## Biaxial strain in the (0001) plane and the mean nearest-neighbour distance of CsBa2AsBr2 (P-6m2)

This part of the data set records a search for the biaxial strain in the (0001) plane that brings the mean nearest-neighbour distance of CsBa2AsBr2 (P-6m2) to 3.389 Å, to within 0.002 Å, using calculations with PBEsol in GPAW. The settings available for runs are -1.5, -0.75, 0, +0.75 and +1.5 %, and each run uses exactly one of them.

A first calculation at 0 % returns 3.379 Å. The result up to here was too low. Given that stretching a crystal usually moves its atoms apart, the appropriate next setting was +0.75 %, and it gave 3.390 Å. That result lies close enough to the target of 3.389 Å, and no further runs were needed. Between the runs, exactly 3.389 Å would correspond to about +0.682 %, as estimated by interpolation.